The task is to find, among 11 crystals of space group Cc, one with a band gap of 1.8 eV within 0.1 eV. The band gap is calculated with rev-vdW-DF2 in VASP, candidate by candidate. All calculations use structures relaxed with PBEsol. The candidates and their known mean atomic masses are listed below.

| candidate | mean atomic mass (u) |
|---|---|
| HfSiN2O | 50.12 |
| SiSnN2O | 38.16 |
| Cu2GeTe3 | 97.09 |
| Al2S3 | 30.03 |
| VMnPN | 37.72 |
| In2S3 | 65.16 |
| TiSiN2O | 23.99 |
| ZrSiN2O | 32.66 |
| SiGeN2O | 28.95 |
| Ga2S3 | 47.13 |
| Cu2GeSe3 | 72.77 |

For crystals of space group Cc, earlier results link a higher mean atomic mass mostly to a smaller band gap. The next candidate is chosen accordingly.

The first calculation, for Cu2GeTe3, gives 0.0 eV. This is too low, so next is a crystal with a lower mean atomic mass: Cu2GeSe3, with 72.77 u. It gives 0.0 eV. Below target. The next candidate, Ga2S3, has a lower mean atomic mass of 47.13 u and gives 1.8 eV. This crystal fits the target within tolerance, so the search stops here.